Let us find the pressure at which Zr3HfO8 (Pmmm) reaches a volume per atom of 10.91 Å³, to within 0.02 Å³. We try settings one at a time, calculating each with GPAW 26.7.0 at the PBE level. Only the settings 0, 3, 6 and 9 GPa are open to us, so we work with these.

Our first try is at 0 GPa, and it comes out at 11.06 Å³.
The current value is too high, and pressure lowers the volume per atom. Both together point to 6 GPa as the next setting. Running it gives 10.80 Å³.
From the last two results, a straight line suggests about 3.5 GPa. So we try 3 GPa, the nearest available setting. The result is 10.92 Å³.
This is within the tolerance, so the search ends here.

The runs described above are summarised below, from first to last.

```
pressure (GPa)  volume per atom (Å³)
0                              11.06
6                              10.80
3                              10.92
```